Problem: at which strain along [110] under uniaxial stress does the volume per atom of TaC (rock salt) reach 10.978 Å³, to within 0.007 Å³? We answer this with PBEsol calculations in Quantum ESPRESSO 7.5. Keep in mind that calculations are available only at -0.8, 0, +0.8 and +1.6 %, so the answer has to be one of these settings.

The first run, at 0 %, gives 10.933 Å³. So far the result is too low. Recall that stretching a crystal usually gives it more volume. Following that, we try +1.6 % next and obtain 11.024 Å³. A linear estimate from the last two points puts the target near +0.79 %. We take the closest setting, +0.8 %, and obtain 10.979 Å³. The run at +0.8 % gives 10.979 Å³ and meets the target of 10.978 Å³, after three runs.